### Picking one of the single layers by its effective hole mass

We look for an effective hole mass of 2.65 mₑ, within 0.10 mₑ, among 12 single layers. Each candidate is calculated in turn with LDA in GPAW 26.7.0. The crystal structures were relaxed beforehand with r2SCAN+D3(BJ), a different method from the one used for these values.

The band gap of each candidate is known from earlier calculations:

| candidate | band gap (eV) |
|---|---|
| SiP2 | 1.5 |
| MgCl2 | 4.4 |
| Zr2Se3S | 0.4 |
| W3MoTeS7 | 1.6 |
| Sn4Se7S | 0.7 |
| GaInS2 | 1.8 |
| InS | 1.7 |
| Ga4TeSeS2 | 1.3 |
| WMoSe4 | 1.5 |
| GaSe | 1.9 |
| Hf3Se5S | 0.6 |
| HfSe2 | 0.5 |

Among single layers, a larger band gap has mostly gone with a larger effective hole mass in earlier results. The search uses this to pick candidates. For Sn4Se7S, the first candidate, the result is 0.33 mₑ. The result is too low. We move to a crystal with a larger band gap, GaSe (1.9 eV), which gives 2.64 mₑ. So this crystal meets the target 2.65 mₑ, and no further candidates need to be checked.